The question is at which biaxial strain in the (0001) plane the band gap of Se (P3_221) reaches 0.71 eV, within 0.01 eV. Calculations with PBE+D3 in Quantum ESPRESSO answer it. Only the settings -1, -0.5, 0, +0.5 and +1 % are available for runs.

Run one is at +0.5 %. It gives 0.66 eV. The value is too low. One run gives no direction. The second run, at +1 %, yields 0.72 eV. This value counts as a match for the target of 0.71 eV. The search ends here.